# Uniaxial stress of CuRu2P2I2 (F-43m) as a function of strain along [111] under uniaxial stress

Calculations with PET-MAD-S 1.6 in UPET were used to determine the strain along [111] under uniaxial stress at which the uniaxial stress of CuRu2P2I2 (F-43m) reaches 0.5 GPa, within 0.1 GPa. No settings other than -1, -0.5, +0.5 and +1 % were considered in the calculations.

A first run is made at −1 %. It gives −0.8 GPa. The next run used −0.5 %, which gave −0.4 GPa. This setting was chosen on the side indicated by physics, since more stretching needs more tensile stress and the preceding value was too low. A straight line through the last two runs reaches the target at about +0.62 %. The nearest available setting is +0.5 %, which gives 0.5 GPa. The target 0.5 GPa is thereby reached within the tolerance, and no further runs were made.